We search 9 films with (010) faces that contain arsenic for one with a surface energy of 0.44 J/m² to within 0.02 J/m². Candidates are calculated one after another using PET-OMat-S in UPET 0.3.1. Earlier calculations provide the mean nearest-neighbour distance for every candidate. These values are collected below.

| candidate | crystal structure | film | mean nearest-neighbour distance (Å) |
|---|---|---|---|
| Ga3AsP2(010) | Cm | 5.8 Å | 2.3830 |
| Al6SbAs4P(010) | Cm | 12.3 Å | 2.4481 |
| GaIn2Sb2As(010) | Imm2 | 13.5 Å | 2.6696 |
| Al5SbAs2P2(010) | Imm2 | 4.0 Å | 2.3904 |
| Ga4SbAs2P(010) | Cm | 4.1 Å | 2.4135 |
| Al4AsP3(010) | Cm | 7.8 Å | 2.3598 |
| Al2In3As4P(010) | Cm | 8.4 Å | 2.4884 |
| GaNi2As(010) | Pmn2_1 | 10.9 Å | 2.3722 |
| Ga4SbAsP2(010) | Cm | 8.0 Å | 2.4174 |

In films with (010) faces that contain arsenic, as earlier results show, those with a larger mean nearest-neighbour distance mostly have a lower surface energy. The search is directed accordingly.

For Ga4SbAs2P(010), the first candidate, the surface energy comes out as 0.41 J/m².

Because this is too low, the search moves to Ga3AsP2(010), a crystal with a smaller mean nearest-neighbour distance of 2.3830 Å. Its result is 0.67 J/m².

Since the result is too high, the next candidate should have a larger mean nearest-neighbour distance. We choose Al5SbAs2P2(010), with 2.3904 Å, and obtain 0.57 J/m².

The search ends here without a match for the target of 0.44 J/m². The results obtained so far, read alongside the guiding rule, indicate that the wanted crystal should have a mean nearest-neighbour distance between 2.3904 Å and 2.4135 Å. No candidate that remains untried has a mean nearest-neighbour distance in this interval. Of the crystals computed, Ga4SbAs2P(010) came closest, with a value of 0.41 J/m².